The aim here is to find the biaxial strain in the (0001) plane at which the longitudinal speed of sound of ScInN2 (P3m1) comes to 6.275 km/s, within 0.010 km/s. Each step is a PBEsol calculation run in Quantum ESPRESSO 7.5. Since calculations could be done at -3, -2, -1 and 0 % only, the question must be answered among these values.

The search opens with a run at −3 %, which gives 6.394 km/s. Too high at the outermost setting: the remaining candidates all lie on one side. Moving to −1 %, we obtain 6.282 km/s. That is close enough to 6.275 km/s, and the search stops after two runs.